Finding the pressure at which Mg2ZnO3 (Pmmm) reaches a target lattice parameter b

At what pressure is the lattice parameter b of Mg2ZnO3 (Pmmm) 4.2069 Å, to within 0.0020 Å? We find out with PBEsol calculations in GPAW. Runs are possible only at 0, 1.5, 3, 4.5 and 6 GPa.

Starting at 0 GPa, the calculation returns 4.2321 Å. The current result is too high. It is known that pressure usually shortens the lattice parameters. This points to 3 GPa, which gives 4.2080 Å. With this result inside the tolerance, the search ends. It takes two runs in all.